# Searching among crystals of two elements for a given minimum direct gap

Using CAM-B3LYP in VASP, we calculate the minimum direct gap of 8 crystals of two elements one at a time until one reaches 5.19 eV, within 0.20 eV. The geometries were taken from an earlier relaxation with r2SCAN, a method different from the one used here. The following list gives the known mean atomic mass for all candidates.

\begin{tabular}{lrr}
\hline
candidate & structure & mean atomic mass (u) \\
\hline
HfO2 & Pca2\_1 & 70.16 \\
InP & zinc blende & 72.90 \\
GaP & wurtzite & 50.35 \\
SiGe & zinc blende & 50.36 \\
ZnTe & zinc blende & 96.49 \\
MgO & rock salt & 20.15 \\
GaP & zinc blende & 50.35 \\
SiGe & P-6m2 & 50.36 \\
\hline
\end{tabular}

For crystals of two elements, earlier results indicate that the mean atomic mass and the minimum direct gap mostly move in opposite directions, with a higher mean atomic mass going with a smaller minimum direct gap. We let this guide the search.

1. For the first candidate, InP, the calculation gives 3.75 eV.
2. The result is too low, so we pick SiGe (zinc blende), which has a lower mean atomic mass of 50.36 u. Its calculation gives 5.05 eV.

This is the crystal we were looking for, so the search ends here after two runs.